I used SevenNet-0 in SevenNet to find which of 9 crystals that contain tin reaches a bulk modulus of 80.9 GPa. The tolerance was 5.0 GPa, and each run covered one candidate. I looked up the volume per atom for each candidate in earlier calculations. The table below lists them.

\begin{tabular}{lrr}
\hline
candidate & structure & volume per atom (Å³) \\
\hline
Cu3AuSn4 & P2/m & 20.37 \\
Al2GeSnO6 & R3 & 10.49 \\
BaTi2SnO6 & Fm-3m & 12.73 \\
CuAuSn2 & P-3m1 & 21.29 \\
HfSiSn2O8 & Immm & 11.46 \\
CaCuAuSn2 & P1 & 23.39 \\
Sn4AsP3 & Pm-3m & 22.38 \\
Si2GeSnO8 & Pm & 9.53 \\
NiCu5Sn2 & Pmm2 & 14.08 \\
\hline
\end{tabular}

I went by a trend seen in earlier results for crystals that contain tin. Those with a larger volume per atom mostly have a lower bulk modulus.

Sn4AsP3 came first. Its bulk modulus is 64.9 GPa. The result is below the target. I moved to a crystal with a smaller volume per atom, CuAuSn2 with 21.29 Å³. It comes out at 75.4 GPa. A straight line through the last two points suggests a volume per atom of about 20.72 Å³. So I took Cu3AuSn4, at 20.37 Å³, the closest remaining match. That gives 81.3 GPa. So this is the crystal that meets 80.9 GPa.